We want a crystal among 11 crystals that contain tantalum whose mean nearest-neighbour distance is 1.9724 Å to within 0.0300 Å. Each candidate is calculated separately with MACE-MPA-0 in MACE.

The mean atomic mass of each candidate is known in advance and given below.

```
candidate,structure,mean atomic mass (u)
TaNbMn2Ru4,R-3m,98.50
Zr3Ta4C7,R3m,77.25
TaGeSn2O8,I-42m,51.58
Ta3Nb3AsP5,Cm,87.61
TaAl2,Cmmm,78.30
TaWMoAsP2,Cm,99.60
LuTaO4,Pc,69.99
ZrHf2TaO8,C222,63.10
TaAs,I4_1md,127.94
TaNbN2,Pmma,75.47
SrCaTa2O6,P4/mmm,58.56
```

Earlier results for crystals that contain tantalum show that those with a higher mean atomic mass mostly have a larger mean nearest-neighbour distance. This guides the choice. SrCaTa2O6 is calculated first and gives 2.1818 Å. This is too high, so the next candidate has a lower mean atomic mass: TaGeSn2O8, at 51.58 u. It gives 1.9672 Å. This is the crystal the search was looking for. It took two runs.